Among 10 crystals that contain strontium, one with a maximum zone-centre phonon frequency without LO shift of 332.6 cm⁻¹, within 20.0 cm⁻¹, was sought. Candidates were calculated one after another with MACE-MPA-0 in MACE 0.3.16. Each candidate's mean nearest-neighbour distance, as obtained in earlier calculations, is given in the following table.

| candidate | structure | mean nearest-neighbour distance (Å) |
|---|---|---|
| SrTiO3 | I4/mcm | 2.116 |
| SrSnPb | P6_3/mmc | 3.152 |
| Sr3Ni2O5 | Immm | 2.158 |
| SrRuO3 | C2/m | 2.165 |
| BaSrSn2S6 | P-6m2 | 2.747 |
| Sr2LaTaAs4 | C2/m | 2.837 |
| SrMgNb2O6 | P4/mmm | 2.188 |
| SrAg4SnO4 | C2 | 2.149 |
| Sr3Ti2RuO9 | P4/mmm | 2.130 |
| NaSrSn2O6 | Cmmm | 2.173 |

Among crystals that contain strontium, a larger mean nearest-neighbour distance had mostly gone with a lower maximum zone-centre phonon frequency without LO shift in earlier results. The search used this as a guide, within crystals that contain strontium only. For SrSnPb, the first candidate, the result was 124.3 cm⁻¹. The result lay below the target. The next candidate, Sr2LaTaAs4, had a smaller mean nearest-neighbour distance (2.837 Å) and gave 175.7 cm⁻¹. Since the value fell short of the target, SrMgNb2O6 was chosen for its smaller mean nearest-neighbour distance of 2.188 Å. Its result was 709.3 cm⁻¹. From the last two points, a straight line gave about 2.646 Å for the mean nearest-neighbour distance at the target. BaSrSn2S6, with 2.747 Å, was nearest among those left and gave 328.1 cm⁻¹. This was the crystal sought, and the search for 332.6 cm⁻¹ ended after four runs.